I search 12 crystals with the half-Heusler structure that contain oxygen for a density of 7.7 g/cm³, within 0.2 g/cm³, calculating each candidate in turn with PBE in CP2K.

I start from the known mean atomic mass of the candidates, listed here.

| candidate | mean atomic mass (u) |
|---|---|
| NaLiO | 15.31 |
| ZrSeO | 62.06 |
| MoSO | 48.00 |
| CeSeO | 78.36 |
| CuAgO | 62.47 |
| LaOF | 57.97 |
| KAgO | 54.32 |
| ZrSO | 46.43 |
| NaAgO | 48.95 |
| InAgO | 79.56 |
| TiSO | 31.98 |
| HfSO | 75.52 |

In earlier results for crystals with the half-Heusler structure that contain oxygen, the density was mostly higher when the mean atomic mass was higher. This guides the search.

My first run is for ZrSO, and the result is 4.8 g/cm³. That is too low, so I take a crystal with a higher mean atomic mass next: InAgO, whose mean atomic mass is 79.56 u. It gives 7.6 g/cm³. The result lies within the tolerance, so this crystal is the one sought.